At which pressure does Mg2SiO4 (spinel) reach a band gap of 5.388 eV, to within 0.030 eV? This is settled by BLYP calculations run in Quantum ESPRESSO 7.5. The geometries used here come from an earlier relaxation with PBEsol. Available settings for the runs: 0, 2.5, 5 and 7.5 GPa, and no others.

First run at 0 GPa: 5.310 eV. With the starting run at the edge of the range and its value too low, all remaining candidates lie on one side. Result for 2.5 GPa: 5.447 eV. Neither 0 GPa nor 2.5 GPa comes within tolerance of the target, although the two neighbours bracket 5.388 eV. Of the two, 2.5 GPa is closer, at 5.447 eV. By linear interpolation the target would sit at about 1.4 GPa.